## The volume per atom of Zr3Si3N8 (R3) as a function of share of Zr replaced by Hf

The aim was to find the share of Zr replaced by Hf at which the volume per atom of Zr3Si3N8 (R3) came to 11.461 Å³, within 0.010 Å³. The runs used PBEsol in VASP. Only a fixed set of settings was available for the simulations: 0, 33.3, 66.7 and 100 %.

Starting at 33.3 %, the calculation returned 11.595 Å³. The first value was too high. Without knowing which way to move, we ran a second calculation at 100 %, which gave 11.467 Å³. That was close enough to 11.461 Å³, and the search ended after two runs.